For YScAlInO6 (R3), the question is which strain along [1-100] under uniaxial stress gives a minimum direct gap of 3.742 eV, to within 0.009 eV. It is answered with LDA calculations in GPAW. All structures were relaxed with PBE before these calculations. The choice of setting is confined to -1.5, 0, +1.5 and +3 %.

Starting at +1.5 % gives 3.637 eV.

This lies below the target, and one point gives no direction. A second run at -1.5 % returns 3.741 eV. This is within the tolerance, so the search ends.